The phonon-limited electron mobility at 300 K normal to the strained plane of ZnS (zinc blende) is to be brought to 453.7 cm²/(V s) (tolerance 1.0 cm²/(V s)) by varying the biaxial strain in the (001) plane. Each run uses PBEsol in Quantum ESPRESSO. The mobility also draws on other calculations: HSE06 bands from VASP, and GGA electron–phonon couplings from Quantum ESPRESSO. Settings that can be run are limited to -0.8, 0, +0.8 and +1.6 %.

Starting at 0 %, the result is 459.9 cm²/(V s). Result too high, direction unknown from one point. Run at +1.6 % gives 444.8 cm²/(V s). Straight-line estimate: +0.66 %. Next run at the nearest available setting, +0.8 %. Result 453.9 cm²/(V s). The run at +0.8 % gives 453.9 cm²/(V s), which meets the target. Runs made: three runs.